Here 13 crystals of space group Im-3m are searched for a Debye temperature of 701.55 K, within 20.00 K, with one candidate at a time calculated by PET-MAD-S 1.6 in UPET 0.3.1.

Listed below is the mean nearest-neighbour distance of each candidate, taken from earlier calculations.

| candidate | mean nearest-neighbour distance (Å) |
|---|---|
| Cs3RbCl4 | 3.5514 |
| V3W5 | 2.6903 |
| Ti3W5 | 2.7483 |
| AlGa3F12 | 1.8413 |
| Ta3W5 | 2.7844 |
| ZrV3Rh12 | 2.6470 |
| Mg4Ag3Au | 2.8451 |
| Nb3W5 | 2.7894 |
| Al4CoRu3 | 2.5557 |
| Mg3ScAg4 | 2.8941 |
| MgSc3Ag4 | 2.9484 |
| La4Mg3Zn | 3.4027 |
| Al3GaF12 | 1.7995 |

Since earlier results for crystals of space group Im-3m show a larger mean nearest-neighbour distance mostly going with a lower Debye temperature, the candidates are chosen accordingly.

The first candidate is Al4CoRu3, and its Debye temperature comes out as 564.36 K. Next, because the value is too low, comes AlGa3F12, whose mean nearest-neighbour distance of 1.8413 Å is smaller. Its result is 593.39 K. Too low a result calls for a smaller mean nearest-neighbour distance, and Al3GaF12, with 1.7995 Å, gives 689.11 K. Since this is within the tolerance of the target value, this crystal is the one that was looked for, found after three runs.